For AuBr (P4_2/ncm), the number of layers was sought at which the band gap equals 2.335 eV, within 0.020 eV. The answer was obtained from r2SCAN+D3(BJ) calculations in VASP. No runs can be made at settings other than 1, 2, 3 and 4 layers.

The search was started at 2 layers, where 2.052 eV was obtained. Too low a value was obtained, and one run does not show which way to go. A second run at 3 layers gave 1.972 eV.

The direction was wrong, so the search turned to the other side, to 1 layer, which gave 2.340 eV. The target of 2.335 eV is met within the tolerance, so no further runs were needed.

The runs referred to above are summarised in the following table, in the order in which they were performed.

```
layers  band gap (eV)
2               2.052
3               1.972
1               2.340
```